## Matching a desired formation energy among crystals of four elements

Calculations with MACE-MPA-0 in MACE, one candidate at a time, are used to find which of 9 crystals of four elements has a formation energy of -0.6953 eV/atom, allowing 0.0500 eV/atom. For every candidate, the mean nearest-neighbour distance is known from previous calculations, as the following table shows.

<table>
<tr><th>candidate</th><th>structure</th><th>mean nearest-neighbour distance (Å)</th></tr>
<tr><td>NiCu4AgSn2</td><td>Pm</td><td>2.6603</td></tr>
<tr><td>Zr2ZnNi2Ge</td><td>Amm2</td><td>2.5979</td></tr>
<tr><td>Zn3CdSe2S2</td><td>Cmm2</td><td>2.4350</td></tr>
<tr><td>ScZrTaV</td><td>Pmm2</td><td>2.8724</td></tr>
<tr><td>MgCoAgSb</td><td>Pmn2_1</td><td>2.7096</td></tr>
<tr><td>CaIrSO2</td><td>P4/mmm</td><td>2.2245</td></tr>
<tr><td>GaIn2Cu3O6</td><td>P-3m1</td><td>1.9327</td></tr>
<tr><td>TiAlCN</td><td>R3m</td><td>2.0869</td></tr>
<tr><td>Sc2AsPO8</td><td>I-4m2</td><td>1.7269</td></tr>
</table>

For crystals of four elements, previous calculations show that those with a larger mean nearest-neighbour distance usually also have a higher formation energy, and the search makes use of this trend.

1. First in line is Zr2ZnNi2Ge, with a calculated formation energy of -0.4707 eV/atom.
2. Being too high, the result points towards a smaller mean nearest-neighbour distance, so Zn3CdSe2S2 is tried next. Its mean nearest-neighbour distance is 2.4350 Å, and it yields -0.7167 eV/atom.

That falls inside the tolerance, so this is the crystal the search set out to find.